## Matching a wanted effective hole mass across crystals that contain tin

The task: find one of 11 crystals that contain tin whose effective hole mass is 1.536 mₑ, within 0.020 mₑ. We calculate candidates one by one with LDA+U in SIESTA. Earlier calculations give the minimum direct gap of each candidate. The table lists them.

```
candidate   structure  minimum direct gap (eV)
SrTiSnPbO6       Pmmm                    2.592
TiMn2SnO6          R3                    2.034
Si3SnO8          Immm                    3.535
Li8SnPbO8        Amm2                    1.774
HfTiSn2O8         P-1                    2.245
Ba3Ti2SnO9       Cmmm                    2.783
Ca3Ti2SnO9       Cmmm                    3.102
HfGeSn2O8        Cmm2                    1.599
TiGeSn2O8        Cmm2                    1.880
ZrGeSn2O8        Cmm2                    1.638
TiSiSn2O8         P-1                    2.199
```

For crystals that contain tin, earlier results link the two properties: when the minimum direct gap is larger, the effective hole mass is mostly smaller. We choose candidates with this in mind. Candidate one is Ca3Ti2SnO9. The calculation gives 1.166 mₑ. Below the target. Next comes SrTiSnPbO6, with a smaller minimum direct gap of 2.592 eV. It gives 0.589 mₑ. The rule of thumb fails for SrTiSnPbO6. Its value moves the wrong way. The minimum direct gap explains only part of the trend. The search continues. We need a higher value, so we move to a smaller minimum direct gap. HfGeSn2O8 has 1.599 eV and gives 1.593 mₑ. Fit a straight line to the last two results. The target sits at a minimum direct gap of about 1.655 eV. ZrGeSn2O8, with 1.638 eV, is the best match left and yields 1.608 mₑ. Against expectation, ZrGeSn2O8 takes us further from the target. Other factors besides the minimum direct gap matter. We keep searching. We need a lower value, so we move to a larger minimum direct gap. Li8SnPbO8 has 1.774 eV and gives 1.527 mₑ. Li8SnPbO8 meets the target with 1.527 mₑ. The search takes five runs.